We want to find the biaxial strain in the (100) plane that brings the density of CsAuI3 (I4/mmm) to 5.406 g/cm³, within 0.020 g/cm³. The density is calculated with PBE, using VASP. The available settings are limited to -2.4, -1.2, 0, +1.2 and +2.4 %, and no runs are possible between or beyond them.

At 0 %, the first calculation gives 5.263 g/cm³. With the result too low, the choice of the next setting follows from the fact that stretching a crystal usually lowers its density. Running -1.2 % gives 5.340 g/cm³.

The straight line through the last two points crosses the target at about -2.2 %. Running at -2.4 %, the closest available setting, gives 5.417 g/cm³. That is within the accepted range of the target, so the search finishes here.